Which of 12 crystals that contain sulfur has a minimum direct gap of 4.1 eV, within 0.2 eV? The minimum direct gap is calculated with AM05 in Quantum ESPRESSO, one candidate at a time. The crystal structures had been relaxed with PBE before these calculations. The table lists the mean atomic mass of each candidate, which is already known.

```
candidate         mean atomic mass (u)
Pb7Se5S2 (Immm)                 136.38
HgSO4 (F-43m)                    49.44
Zn4TeSe2S (Pm)                   72.39
LiAgSO4 (P6_3)                   30.12
PbSO4 (Pmn2_1)                   50.54
KLiSO4 (P6_3)                    20.30
Mg2SeS (P-4m2)                   39.91
MgZn2CdS4 (P3m1)                 49.46
ZnSO4 (F-43m)                    26.91
RbLiSO4 (P6_3)                   26.92
Zn2SeS (P-4m2)                   60.45
WS3 (P4/ncc)                     70.00
```

For crystals that contain sulfur, earlier results indicate that the minimum direct gap is mostly smaller where the mean atomic mass is higher, which informs the choice of candidate.

MgZn2CdS4 is the first candidate. Its minimum direct gap is 1.6 eV. Too low. Next comes KLiSO4, whose mean atomic mass is lower at 20.30 u, and it gives 5.5 eV. Drawing a straight line through the last two results points to a mean atomic mass of about 30.77 u. LiAgSO4, with 30.12 u, is nearest among those left and gives 2.7 eV. A straight line through the last two results puts the target at a mean atomic mass of about 25.21 u. Of those left, ZnSO4 comes nearest (26.91 u), and it gives 4.3 eV. This matches the target of 4.1 eV within the tolerance, and after four runs the crystal sought has been found.